For VWMo2Te8 (Pm), the aim is an in-plane stress of −1.33 GPa, within 0.20 GPa. The question is what biaxial strain in the (001) plane gets there, and PBE+D3(BJ) calculations in VASP 6.6.1 answer it. Not every setting is open to calculation. Runs can be carried out at -1, -0.5, +0.5 and +1 % only.

The first run, at −0.5 %, gives −0.83 GPa. The result so far is too high, and physics points the way: more stretching needs more tensile stress. Moving accordingly to −1 % gives −1.68 GPa. The two neighbouring settings −1 % and −0.5 % straddle the target of −1.33 GPa, but neither result is close enough to count. The smaller miss belongs to −1 %, with −1.68 GPa. Joining the two results with a straight line puts the target at about −0.79 %.